A search was made for the biaxial strain in the (0001) plane at which the density of Cd4TeSe2S (P3m1) equals 5.704 g/cm³ to within 0.010 g/cm³, using Stillinger-Weber as implemented in LAMMPS 22 Jul 2025. Calculations are available only at -1.5, -0.75, 0, +0.75 and +1.5 %, so the search is confined to these settings.

At 0 %, the initial run yields 5.611 g/cm³. It is known that stretching a crystal usually lowers its density. As the result so far was too low, the search continued with -0.75 %, yielding 5.670 g/cm³.

According to a linear estimate from the last two runs, the target lies near -1.18 %. At -1.5 %, the nearest setting available, the calculation yields 5.730 g/cm³. No available setting meets the target of 5.704 g/cm³ within the tolerance. It falls between the results of the adjacent settings -1.5 % and -0.75 %, of which -1.5 % comes closest with 5.730 g/cm³. Linear interpolation between them places the target at roughly -1.17 %.